**The volume per atom of Zn2SeS (P-4m2) as a function of biaxial strain in the (001) plane**

The question is which biaxial strain in the (001) plane gives Zn2SeS (P-4m2) a volume per atom of 20.34 Å³, within 0.03 Å³. Runs at several settings with r2SCAN+rVV10 in VASP 6.6.1 answer it. For reference, the available settings are -3, -2, -1 and 0 %, and no others.

A first run is made at -2 %. The result is 20.54 Å³.
A value that is too high calls for a change of setting, and stretching a crystal usually gives it more volume. The next choice is -3 %, with a result of 20.35 Å³.
This lies within the tolerance, so the search ends after two runs.